Which of the crystals of four elements reaches the wanted formation energy?

This page follows a search among 12 crystals of four elements for a formation energy of -0.775 eV/atom, within 0.100 eV/atom. Each candidate gets its own PBEsol calculation in GPAW. Previous calculations supply the volume per atom for all candidates. We list them here.

```
candidate	structure	volume per atom (Å³)
Y4BiAsO4	C2/m	18.58
Cs2SnPbBr6	Fm-3m	39.32
CsKSiF6	F-43m	17.44
Ti3MoSi3Ge	Pm	14.61
AlCuSeS	Cc	19.72
BaSrZr2O6	Fm-3m	14.32
CsCNO	Pnma	23.37
Al2InSb2As	Cm	28.44
MgPbSeS	P3m1	30.03
GePbSeS	Pmn2_1	23.88
CaZrCo2O6	P4/mmm	9.80
Ba2TiNbO6	P4/mmm	13.10
```

We choose candidates using a trend from earlier results for crystals of four elements: where the volume per atom is larger, the formation energy is mostly higher. We begin with BaSrZr2O6 and obtain a formation energy of -3.359 eV/atom. The result is too low. Next comes MgPbSeS, whose volume per atom is larger at 30.03 Å³, and it yields -0.758 eV/atom. That makes this crystal the one we want, and we stop here.